Finding a crystal with a chosen mean nearest-neighbour distance among crystals that contain thallium

Here we search 10 crystals that contain thallium for a mean nearest-neighbour distance of 2.430 Å within 0.030 Å. We run PET-OMat-S calculations in UPET, one candidate after the other. The table below lists the mean atomic mass of each candidate, which is already known.

```
candidate           mean atomic mass (u)
AlTl2 (I4/mmm)                       145
Cs2MnTlF6 (Fm-3m)                     64
InTlSeS (P4/mmm)                     108
VTlO3 (R-3)                           61
Tl2BiSbTe4 (C2/m)                    156
TlFe3S3 (P6_3/m)                      67
AlInTl2Se4 (I-42m)                   108
TlBiS2 (R-3m)                        119
Tl4Se3S (Fmm2)                       136
TlCu4S3 (P4/mmm)                      69
```

The search is guided by a trend seen in earlier results for crystals that contain thallium, where a higher mean atomic mass mostly goes with a larger mean nearest-neighbour distance.

1. The search starts at TlBiS2, and the mean nearest-neighbour distance we obtain is 2.952 Å.
2. Too high. We therefore choose TlFe3S3, with a lower mean atomic mass of 67 u, and obtain 2.446 Å.

This crystal is the one we were looking for, since its result lies within the tolerance of the target.